We search for the thickness of a hydrogen-capped film with (10-10) faces that brings the minimum direct gap of SiC (wurtzite) to 3.14 eV. The tolerance is 0.03 eV. All runs use LDA in VASP. The settings available for runs are 5.3, 8, 10.6 and 13.3 Å, and no others.

The first run, at 13.3 Å, gives 2.90 eV.

The first run at an extreme setting gave a value that was too low. This leaves settings on one side only. We therefore try 10.6 Å. The result is 2.98 eV.

The last step went the right way but not far enough. The next run goes further, to 8 Å. It gives 3.13 eV.

This is within the tolerance of the target, 3.14 eV. The search ends here, after three runs.